Find the biaxial strain in the (0001) plane for which the mean nearest-neighbour distance of SiS2 (CdI2 type) equals 2.37 Å, within 0.01 Å. The calculations use rVV10 and run in the unnamed plane-wave code. A calculation is possible at -1.5, 0, +1.5 and +3 %, but at no other setting.

We start at 0 %. The result is 2.34 Å. The value so far is too low. We know that stretching a crystal usually moves its atoms apart. So the next setting is +1.5 %, on the side this points to. It gives 2.35 Å. The value moved toward the target but did not reach it. So we continue to +3 %. It gives 2.37 Å. This meets the target of 2.37 Å within the tolerance. The search took three runs.